# How the biaxial strain in the (001) plane can be chosen to give LaB3O6 (C2/c) a set band gap

We now ask at which biaxial strain in the (001) plane the band gap of LaB3O6 (C2/c) reaches 7.865 eV, to within 0.007 eV, and we answer this with calculations using HSE06@PBE in GPAW 26.7.0. Before these calculations were made, the crystal structures had been relaxed with a different method, PBEsol. The only settings at which we can run the calculation are -1.2, 0, +1.2 and +2.4 %.

Starting at 0 %, we obtain 7.978 eV. That lies above the target. With only one run we do not yet know which way to move, so we add a run at -1.2 %, which yields 8.048 eV. A straight line through the last two runs reaches the target at about +1.9 %. The nearest available setting is +2.4 %, which gives 7.870 eV. Since this is within the tolerance of the target, the search ends at this point.